For TaNb3C2N2 (C2/m), the biaxial strain in the (100) plane is sought at which the density equals 9.68 g/cm³ to within 0.02 g/cm³. The calculations use AM05 in SIESTA 5.4.2. The runs are restricted to the settings 0, +1.5, +3 and +4.5 %. Intermediate values cannot be computed.

At +3 %, the first calculation yields 9.53 g/cm³.

As stretching a crystal usually lowers its density, and the present result is too low, the setting +1.5 % lies on the appropriate side. Its run gives 9.69 g/cm³. This agrees with the target of 9.68 g/cm³ within the tolerance. The search stops.